**Thickness of a film with (110) faces as a control on the minimum direct gap of GaN (zinc blende)**

This search targets a minimum direct gap of 1.73 eV, within 0.01 eV, for GaN (zinc blende). The variable is the thickness of a film with (110) faces, and WC calculations in SIESTA supply each value. The structures we use had previously been relaxed with a different method, PBEsol. We restrict the runs to 4.9, 8.1, 11.3 and 14.6 Å, and no intermediate settings are computed.

The search starts at 4.9 Å, where the result is 1.86 eV.
With the first run at the edge of the range and its value too high, every remaining candidate lies on one side. The search turns to 8.1 Å and obtains 1.73 eV.
That meets the target: at 8.1 Å, the result is 1.73 eV, after two runs in all.